The minimum direct gap of AuI (P4_2/ncm) as a function of biaxial strain in the (001) plane

At which biaxial strain in the (001) plane does AuI (P4_2/ncm) have a minimum direct gap of 1.765 eV, within 0.010 eV? Calculations with PBE+D3(BJ) in VASP 6.6.1 provide the answer. The calculations can only be run at the following settings: 0, +1.5, +3 and +4.5 %.

Our first run is at 0 %. It gives 1.658 eV.
Since the first run, made at the end of the range, gave a value that was too low, every setting that could raise it lies on the same side. We take +3 % next and find 1.858 eV.
Drawing a straight line through the last two results, we expect the target near +1.6 %. We run the closest available setting, +1.5 %, and obtain 1.762 eV.
The result therefore meets the target of 1.765 eV within the tolerance, and we end the search.